**Choosing a crystal with a set maximum atomic spin moment from a group of crystals that contain manganese**

The question was which of 11 crystals that contain manganese would reach a maximum atomic spin moment of 4.233 μB, to within 0.080 μB. To answer it, the maximum atomic spin moment was calculated for one candidate after another with r2SCAN, using the unnamed plane-wave code.

Before the search, the volume per atom of each candidate was collected from earlier calculations:

| candidate | structure | volume per atom (Å³) |
|---|---|---|
| MnZn5O6 | Cm | 12.049 |
| MnGaInTe4 | I-4 | 33.426 |
| Li2MgMn3O8 | R-3m | 9.758 |
| MnInNi2 | Heusler | 13.687 |
| MnCoNi4Pt2Mo8 | I4/mmm | 13.521 |
| Mn2GaAgTe4 | I-42m | 31.323 |
| Mn3Ga2InNi6 | P-3m1 | 12.589 |
| Mn3CdGe2 | P6/mmm | 17.449 |
| ZrMnF6 | Fm-3m | 17.441 |
| Mn3AlCo4 | Im-3m | 11.396 |
| Li4Mn3FeAs4O16 | Pm | 11.433 |

For crystals that contain manganese, earlier results had shown that a larger volume per atom mostly went with a larger maximum atomic spin moment. The next candidate was chosen with this in mind.

For the first candidate, Mn3Ga2InNi6, the maximum atomic spin moment was 3.727 μB. Since the result was below the target, I moved to a larger volume per atom and took ZrMnF6 (17.441 Å³). This gave 4.254 μB. This crystal was therefore the one sought, found after two runs.